# Tuning the density of Ti2SiGe (Pmmm) by biaxial strain in the (001) plane

The question is at which biaxial strain in the (001) plane the density of Ti2SiGe (Pmmm) reaches 5.39 g/cm³, within 0.01 g/cm³. Calculations with PBE in VASP 6.6.1 answer it. Runs are available only at -3, -1.5, 0, +1.5 and +3 %.

Run one is at -1.5 % and gives 5.34 g/cm³.

The last result was too low. The next setting was chosen on the side indicated by a known effect. That effect is that stretching a crystal usually lowers its density. With -3 %, the value is 5.39 g/cm³. The target is met at -3 %, with 5.39 g/cm³.